Finding the biaxial strain in the (001) plane that gives Sr2ZrHfO6 (P2_1/c) the wanted band gap

Question: at which biaxial strain in the (001) plane does Sr2ZrHfO6 (P2_1/c) reach a band gap of 4.16 eV, to within 0.01 eV? The answer comes from r2SCAN calculations run in GPAW 26.7.0. We only have calculations at 0, +0.8, +1.6 and +2.4 %, so those are the settings to choose from.

Starting at 0 %, we get 4.43 eV. An extreme setting was tried first. The value there is too high. Only one direction is left open. Setting +1.6 % is run next. It yields 4.28 eV. A linear estimate from the last two runs points to about +2.88 %. We use +2.4 %, the closest setting available, and get 4.16 eV. This is close enough to the target of 4.16 eV, and the search ends after three runs.

To keep track, the runs above are listed again in the table, in the same order in which they were made.

<table>
<tr><th>strain (%)</th><th>band gap (eV)</th></tr>
<tr><td>0</td><td>4.43</td></tr>
<tr><td>1.6</td><td>4.28</td></tr>
<tr><td>2.4</td><td>4.16</td></tr>
</table>